Which pressure gives Al2AsP (R3m) a band gap of 2.05 eV, allowing 0.01 eV? The answer comes from calculations with LAK, run in VASP. Runs can only be done at 0, 2, 4 and 8 GPa. Nothing in between is available.

We start at 0 GPa and obtain 2.13 eV. With the first run at an extreme setting giving too high a value, there was only one way to go, and 4 GPa was run next, giving 2.05 eV. This meets the tolerance, which ends the search after two runs.